I looked for a crystal among 11 crystals that contain bismuth whose band gap is 0.243 eV to within 0.040 eV, computing one at a time with optB86b-vdW in VASP. Geometries come from an earlier relaxation with r2SCAN+D3(BJ).

The table gives the mean atomic mass, known beforehand for all candidates.

| candidate | structure | mean atomic mass (u) |
|---|---|---|
| BiSbS3 | C2/m | 85 |
| BiSbTeSe2 | Cm | 123 |
| BiSb2AsS6 | Cm | 72 |
| InBi3S6 | R3m | 93 |
| Bi3SbTe2Se4 | Cm | 132 |
| BiBrO | P4/nmm | 102 |
| PtBi2 | P31m | 204 |
| Bi2TeSe2 | R3m | 141 |
| SiGeBi2Cl2 | Pmm2 | 98 |
| BiSb3Te2Se4 | Cm | 115 |
| BiSbTe3 | R3m | 143 |

Going by past results for crystals that contain bismuth, those with a higher mean atomic mass mostly show a smaller band gap, and the candidate is chosen accordingly.

First candidate BiSb2AsS6, result 0.807 eV. Since the value is too high, the next candidate is BiBrO, whose mean atomic mass is higher (102 u). Result: 2.155 eV. That went against the rule of thumb: BiBrO is further from the target, so more than the mean atomic mass matters. Since the value is too high, the next candidate is PtBi2, whose mean atomic mass is higher (204 u). Result: 0.000 eV. As the value fell short of the target, BiSbTe3, whose mean atomic mass is lower at 143 u, was calculated next and gave 0.259 eV. This crystal fits, so the search stops.